We seek the strain along [1-100] under uniaxial stress at which HfSiC2 (P3m1) attains an effective hole mass of 0.748 mₑ to within 0.020 mₑ, determining it through PBE calculations in CP2K. Because runs can be performed only at -2.4, -1.6, -0.8 and 0 %, the discussion that follows is confined to these settings.

The opening run is made at 0 % and returns 1.096 mₑ.
A value that is too high at the very end of the range leaves only the settings on one side to be tried, and the search accordingly moved to −1.6 %, where the result was 0.821 mₑ.
The last two results, joined by a straight line, point to a setting of about −2.02 %. The nearest one, −2.4 %, gives 0.743 mₑ.
As this result falls within the tolerance around the target of 0.748 mₑ, the search stopped at this point.